## Screening crystals that contain iron by Debye temperature

One of 13 crystals that contain iron is to be found whose Debye temperature is 454.41 K, to within 9.00 K. MACE-MPA-0 calculations in MACE treat one candidate at a time. From earlier calculations, the candidates have the following mean nearest-neighbour distances:

```
candidate,structure,mean nearest-neighbour distance (Å)
FePdAs2Se2,P2_1,2.40
Fe2NiCuPt4,P4/mmm,2.66
Mn2Fe3Co3,Pmmm,2.45
FeNiO2,P4/mmm,2.15
Y2Fe3CoB4,C222,2.18
Mn3FeRu12,Im-3m,2.66
MnFe7Ni5Pt,P4mm,2.53
Fe2Co3Ni6Ru,Cm,2.50
Fe2Ni2PdPt3,Pmm2,2.64
Fe5Ni4AgPt2,Pmm2,2.61
Fe3Pt5,Pm,2.64
AlFe2Cu,Pmmm,2.51
FeCo2Pt2,I4/mmm,2.53
```

In earlier results for crystals that contain iron, mean nearest-neighbour distances and Debye temperatures mostly move in opposite directions. A larger mean nearest-neighbour distance thus suggests a lower Debye temperature.

The first candidate is Fe2Ni2PdPt3. Its Debye temperature comes out as 353.40 K. To raise the result, the next crystal has a smaller mean nearest-neighbour distance: Mn2Fe3Co3, 2.45 Å, giving 452.18 K. Mn2Fe3Co3 gives 452.18 K and meets the target. In all, two runs were needed.